We set out to find which biaxial strain in the (0001) plane gives Mo2SeS3 (R3m) a density of 5.734 g/cm³, within 0.010 g/cm³, by calculating with MACE-MPA-0+D3(BJ) in MACE 0.3.16. Any answer has to come from a short list, since runs are available at -3, -2, -1 and 0 % and nowhere in between.

Starting at 0 %, we obtain 5.582 g/cm³. So far the value is too low. Since stretching a crystal usually lowers its density, the next setting to try is -1 %, which gives 5.662 g/cm³. If the last two results are joined by a straight line, the target lies at about -1.9 %. The nearest setting available, -2 %, gives 5.740 g/cm³. This falls within the tolerance of the target, and the search ends after three runs.

For reference, all the runs are gathered in the table that follows, in the order they were made.

| strain (%) | density (g/cm³) |
|---|---|
| 0 | 5.582 |
| -1 | 5.662 |
| -2 | 5.740 |